Searching crystals of space group P2/m for a target Young's modulus

We look for a crystal with a Young's modulus of 292 GPa, give or take 10 GPa, among 14 crystals of space group P2/m. Each candidate is calculated in turn with MACE-MPA-0 in MACE 0.3.16.

We start from results that are already available. Earlier calculations give the following values of volume per atom for the candidates.

| candidate | volume per atom (Å³) |
|---|---|
| YSc2InN4 | 12.62 |
| TaNbMo2 | 16.81 |
| ZnHgPb6Se8 | 30.17 |
| KLaZrTiO6 | 13.30 |
| Fe3Co2Ni | 11.70 |
| TiV2WO8 | 11.12 |
| LiAu2Pt | 16.46 |
| Ta2W2CN | 12.92 |
| Pt3RhO8 | 11.06 |
| HgSnPb2Te4 | 33.03 |
| HfTaC2 | 11.76 |
| TiTaNi2Si4 | 13.59 |
| CoNi3Sn4 | 17.51 |
| Al5Co | 14.61 |

In crystals of space group P2/m, as earlier results show, the Young's modulus mostly decreases as the volume per atom becomes larger. This served as our guide in the search.

First we calculate HfTaC2 and obtain 564 GPa.

Since the value is too high, the next choice is ZnHgPb6Se8, with a larger volume per atom of 30.17 Å³. Its result is 37 GPa.

The last result falls short, so we go to TaNbMo2, where the volume per atom is smaller (16.81 Å³). The calculation gives 213 GPa.

Since the value is too low, the next choice is YSc2InN4, with a smaller volume per atom of 12.62 Å³. Its result is 295 GPa.

This is within the tolerance of the target value, so this crystal is the one we wanted and no further candidates need to be checked.